### Finding the biaxial strain in the (0001) plane at which GaIn2N3 (P-3m1) reaches a target strain normal to the plane

The goal is a strain normal to the plane of -0.917 % for GaIn2N3 (P-3m1), within 0.090 %, by adjusting the biaxial strain in the (0001) plane. The runs below were done with PET-OMat-S+D3(BJ) in UPET 0.3.1. Of all the settings one might want, only -2, -1, +1 and +2 % can actually be computed.

The first run, at +1 %, gives -0.439 %.

So far the result is too high, and because a crystal that is stretched in a plane usually gets thinner across it, the search moves to +2 %. That run gives -0.886 %.

So +2 % does the job, giving -0.886 %. That took two runs altogether.